## Finding the pressure that gives CdP2 (Pna2_1) a set density

At which pressure does CdP2 (Pna2_1) reach a density of 4.118 g/cm³, within 0.010 g/cm³? MACE-MPA-0 calculations in MACE answer this. The calculations can be run at 0, 1, 2, 3 and 4 GPa and at no other setting.

A first run at 0 GPa yields 4.081 g/cm³.

The value is too low. Since pressure raises the density, the next setting is 1 GPa, which gives 4.150 g/cm³.

The target 4.118 g/cm³ lies between the results for 0 GPa and 1 GPa, but neither is within the tolerance. Closest is 1 GPa, with 4.150 g/cm³. A straight line between the two reaches the target at about 0.5 GPa.